## Search over biaxial strain in the (100) plane for a target density in NbAlO4 (P2_12_12)

At which biaxial strain in the (100) plane does the density of NbAlO4 (P2_12_12) come to 4.798 g/cm³, within 0.004 g/cm³? We answer this with SevenNet-l3i5 runs in SevenNet. The setup allows runs at -1, -0.5, 0, +0.5 and +1 % and at no other settings.

We begin with 0 %, which yields 4.822 g/cm³. The value so far is too high. Since stretching a crystal usually lowers its density, the next run moves to +1 %, which gives 4.778 g/cm³.

The linear estimate from the last two runs points to +0.55 %. We run at +0.5 %, the closest setting we have, and get 4.800 g/cm³. The result falls within the tolerance, and the search ends.